At which share of Si replaced by Ge does the distance to the site's neighbours of ZrTi3Si8 (Amm2) reach 2.5317 Å, within 0.0010 Å? This is answered by calculations with PBEsol in the unnamed code. Only the settings 0, 4.17, 6.25 and 12.5 % can be computed.

A first calculation at 12.5 % gives 2.5417 Å. An extreme setting was used first, and the value it produced is above the target. Because no setting lies further out, the search proceeds inward to 6.25 %, which gives 2.5348 Å.

A straight line through the last two runs reaches the target at about 3.4 %. The nearest available setting is 4.17 %, which gives 2.5324 Å. Since this value is within the tolerance, no further run is needed. In total, the search took three runs.